## The lattice parameter c of Sc3InN4 (R-3m) as a function of share of In replaced by Al, with a search for a target value

The question is which share of In replaced by Al brings the lattice parameter c of Sc3InN4 (R-3m) to 30.4807 Å within 0.0500 Å. I calculate this with PET-OMat-S+D3(BJ) in UPET. The available settings are 0, 33.3, 66.7 and 100 %, and I have no runs between them.

I start at 100 %, which gives 30.2109 Å. The first run uses the setting at one end of the range and gives a value that is too low. Only settings on one side remain, so 33.3 % comes next. It gives 30.7627 Å. A straight line through the last two runs reaches the target at about 67 %. The nearest available setting is 66.7 %, which gives 30.4601 Å. This is within the tolerance, so I stopped after three runs.